The aim is to find the strain along [001] under uniaxial stress at which the uniaxial stress of SrZrTiPbO6 (P4mm) comes to 0.94 GPa, within 0.20 GPa, using MACE-MPA-0 calculations in MACE 0.3.16. The accessible settings are limited to -3, -1.5, +1.5 and +3 %, and no intermediate values can be run.

Starting at -3 %, the result is -3.19 GPa. So far the result is too low, and more stretching needs more tensile stress. This points to +1.5 % as the next setting, which yields 0.81 GPa. Here the result falls within the tolerance, which concludes the search.